## TaVSiC (R3m): volume per atom against strain along [0001] under uniaxial stress

Runs with PET-MAD-S 1.6 in UPET are used to find the strain along [0001] under uniaxial stress at which TaVSiC (R3m) reaches a volume per atom of 12.705 Å³. A deviation of up to 0.006 Å³ is accepted. We can run at -2, -1, 0, +1 and +2 %. No other settings are possible.

A run at -1 % comes first. It gives 12.610 Å³. The current value is too low. The next setting follows from physics, because stretching a crystal usually gives it more volume. We choose 0 %. It yields 12.641 Å³. Drawing a straight line through the last two results gives about +2.1 %. The nearest setting we can use is +2 %. There the value is 12.704 Å³. The tolerance is met, so the search ends. It took three runs in total.